Problem: from 9 crystals that contain silicon, find a crystal with a minimum direct gap of 0.51 eV (tolerance 0.10 eV). The minimum direct gap is computed with r2SCAN in VASP for one candidate at a time.

The table below gives the volume per atom of every candidate, taken from earlier calculations.

```
candidate              volume per atom (Å³)
Si3Ge (P-4m2)                          20.7
Mg3Si2Ge2SnN8 (P1)                     11.8
TaIrSi (half-Heusler)                  17.3
TiSi4C5 (Imm2)                         10.9
Si11Sn (P-4m2)                         21.2
Zr2HfSiO8 (Amm2)                       10.8
SiSb12O20 (I23)                        14.7
HfSiO4 (Cmmm)                          10.1
HfSiC2 (Pmc2_1)                        12.7
```

For crystals that contain silicon, earlier results suggest that a larger volume per atom usually comes with a smaller minimum direct gap, so the choice follows that trend. For HfSiC2, chosen first, the result is 0.68 eV. This is too high, so a crystal with a larger volume per atom is taken next: SiSb12O20, with 14.7 Å³. It gives 3.09 eV. The result for SiSb12O20 moved away from the target, contrary to the rule of thumb. The volume per atom is therefore not all that determines the result. The search continues. A candidate with a larger volume per atom should bring the value down. The next one is Si11Sn, whose volume per atom is 21.2 Å³, and it gives 0.50 eV. Its result lies within the tolerance, so this is the crystal that was looked for.